### Biaxial strain in the (001) plane as a handle on the in-plane stress of Si4GeC3 (P-43m)

For Si4GeC3 (P-43m), the task is to tune the biaxial strain in the (001) plane until the in-plane stress is 4.89 GPa to within 0.50 GPa. The calculations were done with PET-MAD-S 1.6 in UPET. Only -1.6, -0.8, +0.8 and +1.6 % are available as settings for the runs, so intermediate values can't be checked directly.

The first run, at +0.8 %, gives 2.44 GPa. The value so far is too low. Since more stretching needs more tensile stress, the next setting to try is +1.6 %, which gave 4.83 GPa. This one is inside the tolerance, which ends the search.